The task is to find, among 12 crystals with the Heusler structure, one with a lattice parameter a of 5.6461 Å within 0.0500 Å. Candidates are calculated one by one with PBEsol in Quantum ESPRESSO.

The table lists the known mean atomic mass of every candidate.

\begin{tabular}{lr}
\hline
candidate & mean atomic mass (u) \\
\hline
LiIn2Ru & 84.41 \\
NaAg2Sb & 90.12 \\
LiAl2Ru & 40.49 \\
Mn2ReSi & 81.04 \\
VGaFe2 & 58.09 \\
V2FeSi & 46.45 \\
Ca2AuP & 77.03 \\
ScGaCu2 & 60.44 \\
LiGa2Ru & 61.86 \\
TiZn2Pt & 93.43 \\
LiGa2Pt & 85.37 \\
TiCo2Sn & 71.11 \\
\hline
\end{tabular}

Earlier results for crystals with the Heusler structure show that those with a higher mean atomic mass mostly have a larger lattice parameter a. This guides the choice among the candidates.

First comes TiCo2Sn. Its lattice parameter a is 6.0055 Å.

Too high, so the search moves to a lower mean atomic mass. The choice is VGaFe2, with 58.09 u, which gives 5.6410 Å.

This crystal meets the target of 5.6461 Å within the tolerance and is the one that was looked for.